## Matching a required transverse speed of sound within crystals of space group R3m

The question is which of these 13 crystals of space group R3m has a transverse speed of sound of 3.6 km/s, within 0.1 km/s. The transverse speed of sound is calculated with PBEsol in VASP, one candidate at a time. The table below gives the known mean atomic mass of each candidate.

```
candidate   mean atomic mass (u)
Al3In2P5                   46.55
MgScGaO4                   29.00
SrSbH                      70.13
Hg5Se4S                   135.09
Y2ScGaN4                   43.56
MgS                        28.18
Hg2TeSe                   151.94
ZrNbC                      65.38
Cd4Te2SeS                 101.98
AlGa3Sb4                   90.40
Al3GaInP5                  42.04
Hf2NiPtGe2                126.00
GaInP2                     61.62
```

For crystals of space group R3m, earlier results link a higher mean atomic mass to a lower transverse speed of sound in most cases. This is used to pick the next candidate.

For Hg2TeSe, the first candidate, the result is 1.3 km/s. The result is below the target, so I moved to a crystal with a lower mean atomic mass, namely Al3In2P5 at 46.55 u. It gives 3.4 km/s. A straight line through the last two results puts the target at a mean atomic mass of about 36.51 u. Of the remaining candidates, Al3GaInP5 comes closest with 42.04 u, and it gives 3.6 km/s. This is close enough to 3.6 km/s, and the search ends here after three runs.